For Mg4Se3S (Pm), the strain along [001] under uniaxial stress is adjusted until the volume per atom comes to 25.96 Å³, within 0.01 Å³. The volume per atom is calculated with vdW-DF-cx in SIESTA 5.4.2. Runs are available only at -3.6, -2.4, -1.2 and 0 %.

The search starts at 0 %. The result is 26.05 Å³.

So far the result is too high. Because stretching a crystal usually gives it more volume, the search moved to -2.4 %. That run gave 25.86 Å³.

A straight line through the last two runs reaches the target at about -1.1 %. The nearest available setting is -1.2 %. It gives 25.96 Å³.

This value lies close enough to the target of 25.96 Å³. The search is complete.